A volume per atom of 33.4 Å³, to within 0.7 Å³, is sought among 11 crystals of three elements. One candidate at a time is calculated with PET-OMat-S in UPET 0.3.1.

The candidates are listed below together with their known mean atomic mass.

| candidate | mean atomic mass (u) |
|---|---|
| CaBe3O4 (I-42m) | 16.4 |
| CoNi3Si8 (Pm-3m) | 38.3 |
| WMoSi (half-Heusler) | 102.6 |
| VSiC2 (P6_3mc) | 25.8 |
| TiNbSi2 (Immm) | 49.2 |
| Al2SbP (P-4m2) | 51.7 |
| Mn3Cd2Te5 (R3m) | 102.8 |
| Nb3CN2 (P-6m2) | 53.1 |
| PdPtSi (half-Heusler) | 109.9 |
| ScTl3C3 (P6_3/mmc) | 99.2 |
| K3GaS3 (P2_1/c) | 40.5 |

Earlier results for crystals of three elements show that a higher mean atomic mass mostly goes with a larger volume per atom. This is used to guide the choice of candidates.

The first crystal calculated is CoNi3Si8, with a volume per atom of 13.1 Å³. Since the result is too low, a higher mean atomic mass is required. The candidate Mn3Cd2Te5 (102.8 u) gives 33.8 Å³. The target, 33.4 Å³, is met by this crystal, which is therefore the one sought.